A search among elemental crystals for a prescribed bulk modulus

The target is a bulk modulus of 121 GPa, within 10 GPa, among 16 elemental crystals. The bulk modulus is obtained for one candidate at a time from LDA calculations in the unnamed code.

The table below gives, for each candidate, the volume per atom from earlier calculations.

| candidate | volume per atom (Å³) |
|---|---|
| Ag (P6_3/mmc) | 16.03 |
| Rh (P6_3/mmc) | 13.24 |
| Si (P6_3/mmc) | 19.68 |
| Ga (Cmcm) | 17.34 |
| Cu (P6_3/mmc) | 10.87 |
| Sr (bcc) | 47.83 |
| Co (P6_3/mmc) | 9.63 |
| Ti (bcc) | 15.85 |
| Tl (bcc) | 27.27 |
| Ge (R-3) | 20.04 |
| Si (Fmmm) | 14.77 |
| Hf (P6/mmm) | 20.63 |
| Ni (P6_3/mmc) | 10.04 |
| As (Cmce) | 21.02 |
| Fe (P6_3/mmc) | 9.60 |
| Ir (P6_3/mmc) | 13.88 |

Within elemental crystals, earlier results show a lower bulk modulus mostly accompanying a larger volume per atom, which guides the selection. The first candidate is Cu, whose bulk modulus comes out as 189 GPa. This is too high, so a crystal with a larger volume per atom is taken next: Ti, whose volume per atom is 15.85 Å³. It gives 120 GPa. This crystal is therefore the one sought, and the search ends.